**Locating a chosen transverse speed of sound among crystals of three elements**

We screen 9 crystals of three elements for a transverse speed of sound of 3.1 km/s, with a tolerance of 0.1 km/s. Each calculation uses SevenNet-0 in SevenNet 0.13.0 and treats a single candidate.

For each candidate, the mean nearest-neighbour distance is known from previous calculations. These values are shown below.

| candidate | structure | mean nearest-neighbour distance (Å) |
|---|---|---|
| Pb2ClF3 | R3m | 2.560 |
| TiNb2O6 | P-3m1 | 2.127 |
| Cr2SO9 | Cmmm | 1.725 |
| Be2AlNi3 | P-3m1 | 2.277 |
| CdPb5Se6 | C2/m | 2.976 |
| HfZn3Ga3 | R-3m | 2.803 |
| Ta2NbN3 | P3 | 2.104 |
| TaNb5N6 | Imm2 | 2.232 |
| CdSnS3 | R32 | 2.584 |

In earlier results for crystals of three elements, a larger mean nearest-neighbour distance usually accompanies a lower transverse speed of sound. Candidates are chosen with this in mind.

1. We start with Be2AlNi3, which gives 2.3 km/s.
2. The value lies below the target, so we move to a smaller mean nearest-neighbour distance. Ta2NbN3 has 2.104 Å and gives 2.6 km/s.
3. By a linear estimate, the target corresponds to a mean nearest-neighbour distance of about 1.816 Å. Cr2SO9, at 1.725 Å, is the nearest remaining choice. It yields 5.2 km/s.

The search ends without a match. The results so far and the search rule place the wanted crystal at a mean nearest-neighbour distance between 1.725 Å and 2.104 Å. No untried candidate has a mean nearest-neighbour distance in that range. The closest result was that of Ta2NbN3, at 2.6 km/s.